Density of WMoO6 (P4cc) as a function of biaxial strain in the (110) plane

The biaxial strain in the (110) plane at which the density of WMoO6 (P4cc) reaches 5.730 g/cm³, within 0.030 g/cm³, is sought by calculations with PBEsol in the unnamed code. Runs are restricted to -2, -1, 0, +1 and +2 %.

The initial calculation is performed at -2 % and yields 6.073 g/cm³. The value obtained so far is too high. Since stretching a crystal usually lowers its density, 0 % was run next, and 5.789 g/cm³ was obtained. As the last step fell short, the search continues in the same direction at +1 %, where 5.645 g/cm³ is found. 5.730 g/cm³ is bracketed by the results for 0 % and +1 %, two neighbouring settings, but neither result is within the tolerance, so no setting is found. The nearest result, 5.789 g/cm³, was obtained for 0 %. Interpolation along a straight line between the two gives about +0.4 %.